There are 11 crystals that contain oxygen to choose from, and the aim is a Young's modulus of 116.87 GPa, within 10.00 GPa. Each candidate's Young's modulus is computed separately at the revPBE level in SIESTA 5.4.2.

From earlier work, the formation energy is available for each of the candidates, and is collected in the following table.

| candidate | structure | formation energy (eV/atom) |
|---|---|---|
| ReWO6 | P4/mmm | -1.89 |
| GeSiO3 | cubic perovskite | -1.53 |
| LiBiO3 | R-3 | -1.00 |
| Ba2TiPbO6 | P4/mmm | -2.37 |
| CaSiO3 | cubic perovskite | -2.66 |
| TaIrO4 | Cmmm | -1.69 |
| ScGaO3 | R32 | -2.51 |
| ZnO | zinc blende | -1.42 |
| CaAg2O2 | C2/c | -1.20 |
| CaPbO2 | Pmma | -1.87 |
| CrWO6 | P4/mmm | -1.62 |

Earlier results for crystals that contain oxygen show that those with a higher formation energy mostly have a lower Young's modulus, and this guides the choice of candidate.

The first candidate is ReWO6, whose Young's modulus comes out at 320.29 GPa. The value lies above the target, and CaAg2O2, whose formation energy of -1.20 eV/atom is higher, is tried next. The result is 32.33 GPa. A straight line through the last two results puts the target at a formation energy of about -1.40 eV/atom. Of the remaining candidates, ZnO comes nearest (-1.42 eV/atom), and it gives 111.89 GPa. This is the crystal that was looked for, and no further candidates need be examined.